### Tuning the band gap of SrO (rock salt) by share of Sr replaced by Ca

We run the unnamed code with PBEsol at several values of the share of Sr replaced by Ca until the band gap of SrO (rock salt) lies within 0.01 eV of 3.25 eV. We restrict the calculations to the settings 0, 25, 50, 75 and 100 %, since the setup admits no others.

We start at 0 % and obtain 3.20 eV. The first run uses the outermost setting and returns a value that is too low, so every remaining candidate lies on one side of it. The next run uses 50 % and gives 3.23 eV. From a linear estimate through the last two points, the target lies at about 83 %. At the nearest setting, 75 %, we find 3.25 eV. That meets the tolerance, so no further run is needed.